Task: among 11 films with (010) faces, find one with an ionisation energy of 5.02 eV, within 0.10 eV. The ionisation energy is calculated one candidate at a time with PBE+rVV10L in VASP. All crystals were relaxed with PBEsol first.

Earlier calculations give the band gap of each candidate:

| candidate | crystal structure | film | band gap (eV) |
|---|---|---|---|
| ZrHfO4(010) | Pc | 15.1 Å | 3.485 |
| AlGaInAs3(010) | Imm2 | 8.2 Å | 0.963 |
| Ge2Sb2Te5(010) | Cm | 6.0 Å | 0.509 |
| Ca2SnO4(010) | Pbam | 9.7 Å | 2.685 |
| ScAlIn2N4(010) | – | 8 Å, N at the surface | 1.167 |
| PbF2(010) | Pnma | 7.7 Å | 4.346 |
| SnPb5Se6(010) | C2/m | 12.9 Å | 0.542 |
| YIn2N3(010) | Immm | 7.2 Å | 0.403 |
| Sc5Al5In10Sb4N16(010) | – | 8 Å, Sb at the surface | 0.909 |
| AlGa2As3(010) | Imm2 | 18.1 Å | 0.827 |
| RbYCdAs2(010) | Cmc2_1 | 7.5 Å | 0.364 |

For films with (010) faces, a larger band gap has mostly come with a higher ionisation energy in earlier results, and the choice uses this.

To begin, Ca2SnO4(010) was calculated. It gives 5.19 eV.

To bring the value down, the next candidate has a smaller band gap: AlGaInAs3(010) (0.963 eV). It returns 5.02 eV.

The search ends here, after two runs. This crystal is the one sought.